Candidate selection for a required density among crystals that contain lithium

Which of 12 crystals that contain lithium has a density of 5.550 g/cm³, within 0.200 g/cm³? Candidates are calculated one by one, using PBEsol in VASP 6.6.1. The following table gives the known mean atomic mass for every candidate.

| candidate | structure | mean atomic mass (u) |
|---|---|---|
| Li2FeP2Se6 | P312 | 55.0 |
| LiScTe2 | R3m | 76.8 |
| LiAg2BrCl2 | P3m1 | 62.2 |
| LiV2HO6 | R3 | 20.6 |
| Li2NbAgO4 | P-6m2 | 34.8 |
| Li2HgPb | P6_3/mmc | 105.4 |
| LiInS | P4/mmm | 51.3 |
| Li2HgBi | F-43m | 105.9 |
| CaLi2SiO4 | I-42m | 18.3 |
| NaLiFe2Bi2 | P4mm | 93.3 |
| SrLi4Se2Br2 | P4/mmm | 48.1 |
| Li2Al3AgTe6 | P31m | 80.7 |

Among crystals that contain lithium, a higher mean atomic mass has generally gone with a higher density in earlier results, and the search is steered accordingly.

The first candidate is LiScTe2, with a density of 3.917 g/cm³. Next comes Li2HgBi, chosen for its higher mean atomic mass of 105.9 u because the last result was too low, and it yields 7.969 g/cm³. From the last two results, a linear estimate puts the target at a mean atomic mass of roughly 88.5 u. Among those left, NaLiFe2Bi2 is nearest with 93.3 u. It yielded 7.237 g/cm³. The value exceeds the target. We therefore moved to Li2Al3AgTe6, whose mean atomic mass is lower at 80.7 u, and obtained 5.132 g/cm³. Search closed after four runs. On the results to date and the rule used to guide the search, the required crystal should have a mean atomic mass between 80.7 u and 93.3 u. None of the candidates not yet tried falls within that range. The nearest result was that of Li2Al3AgTe6, at 5.132 g/cm³.